The question was at which biaxial strain in the (110) plane the density of Ca4P2O (I4/mmm) would come to 2.598 g/cm³, with a tolerance of 0.004 g/cm³. Calculations with PET-OMAD-S in UPET were used to answer it. The available settings were 0, +0.75, +1.5 and +2.25 %, and no runs were made at other values.

Starting at +0.75 %, the calculation returned 2.653 g/cm³. Because stretching a crystal usually lowers its density, a value that was too high pointed towards +1.5 %. The run at +1.5 % gave 2.625 g/cm³. A linear estimate from the last two runs put the target at about +2.22 %, so we ran at +2.25 %, the closest setting available. It gave 2.596 g/cm³. This result, 2.596 g/cm³ at +2.25 %, met the target, and the search was complete after three runs.